We want the biaxial strain in the (001) plane at which TiCd (P4/nmm) has a mean nearest-neighbour distance of 2.8543 Å. A deviation of up to 0.0020 Å is acceptable. The calculations use rev-vdW-DF2 in VASP 6.6.1. Runs are possible only at the settings 0, +1, +2 and +3 %.

We begin at +1 %. The result is 2.8688 Å. We have a value that is too high. It is known that stretching a crystal usually moves its atoms apart. That points the search toward 0 %. With 0 % we obtain 2.8532 Å. The value matches the target within the tolerance. The search is complete after two runs.